Among 10 crystals of space group Pm-3m, we search for one with a bulk modulus of 274.45 GPa, within 7.00 GPa, calculating each candidate in turn with LDA in VASP. The following table collects the mean nearest-neighbour distance of each candidate, as known from earlier calculations.

| candidate | mean nearest-neighbour distance (Å) |
|---|---|
| NiRu3Si8 | 2.33 |
| LaY3Se4 | 2.87 |
| YAl3N4 | 2.16 |
| Ti3InN4 | 2.15 |
| YGa3N4 | 2.21 |
| InBi3N4 | 2.48 |
| RbAg3Cl4 | 2.81 |
| YIn3N4 | 2.34 |
| NbO | 2.10 |
| Sc4C3N | 2.28 |

The search draws on a trend in earlier results for crystals of space group Pm-3m. Those with a larger mean nearest-neighbour distance mostly show a lower bulk modulus.

For RbAg3Cl4, the first candidate, the calculation returns 49.32 GPa. Since the value lies below the target, we choose NbO for its smaller mean nearest-neighbour distance, 2.10 Å. Its result is 279.89 GPa. This crystal fits the target, and the search finishes after two runs.